The aim is the biaxial strain in the (001) plane that brings the density of CaF2 (rutile) to 2.547 g/cm³ within 0.006 g/cm³. The calculations use PBE in VASP. Calculations are available only at 0, +1.2, +2.4 and +3.6 %.

At 0 %, the first calculation yields 2.628 g/cm³. It is known that stretching a crystal usually lowers its density. As the result was too high, the search moved to +1.2 % and obtained 2.588 g/cm³. Drawing a straight line through the last two results gives about +2.4 % for the target. At +2.4 %, the nearest setting available, the result is 2.547 g/cm³. With this, the search for 2.547 g/cm³ is complete after three runs.

All runs are collected in the table below, in the order of execution.

| strain (%) | density (g/cm³) |
|---|---|
| 0 | 2.628 |
| 1.2 | 2.588 |
| 2.4 | 2.547 |